**Finding the biaxial strain in the (0001) plane that gives Sr2TaBiO6 (R-3) a chosen birefringence**

We want the birefringence of Sr2TaBiO6 (R-3) to come to -0.085, give or take 0.002, by changing the biaxial strain in the (0001) plane. Each run is a calculation with PBEsol in VASP. Only the following settings are available for runs: 0, +1, +2 and +3 %.

We begin at +2 % and obtain -0.070. We are above the target and do not yet know in which direction the value falls, so a second run is made at +1 %. It yields -0.055. A straight line through the last two runs reaches the target at about +3.0 %. The nearest available setting is +3 %, which gives -0.086. Since this is within the tolerance, the search is finished after three runs.